### Thickness of a film with (001) faces needed for the target minimum direct gap of LiAlO2 (P4_12_12)

We look for the thickness of a film with (001) faces at which LiAlO2 (P4_12_12) has a minimum direct gap of 3.54 eV, within 0.02 eV. All runs use PBEsol+D3 in SIESTA. Relaxation of the structures was done earlier, with PBEsol. Calculations can be run at 4.7, 7.8, 11 and 14.1 Å and at no other settings.

We start at 7.8 Å and obtain 3.78 eV. This is too high, and one run does not show which way to go, so a second run follows at 11 Å. It gives 3.86 eV. The last step went the wrong way, so the next run is at 4.7 Å, on the other side. It gives 3.54 eV. The result meets the target of 3.54 eV within tolerance, and the search is complete.